**Locating the pressure at which In2Cu2TeS3 (C2) reaches a target change in volume per atom**

Target: a change in volume per atom of -4.9 % for In2Cu2TeS3 (C2), within 0.2 %. Variable: pressure. Method: HSE06 in VASP. Runs are available only at 1, 2, 3 and 4 GPa.

Run 1 at 3 GPa yields -4.5 %.

Too high. With one run the direction is unknown, so a second run is made at 1 GPa: -2.1 %.

Moving the other way, to 4 GPa, gives -5.6 %.

Result: no suitable setting. The target, -4.9 %, is bracketed by 3 GPa and 4 GPa, which are adjacent among the available settings. Neither is within tolerance. The nearest value, -4.5 %, comes from 3 GPa. Interpolating linearly gives about 3.4 GPa.

The table gives every run in chronological order.

```
pressure (GPa),change in volume (%)
3,-4.5
1,-2.1
4,-5.6
```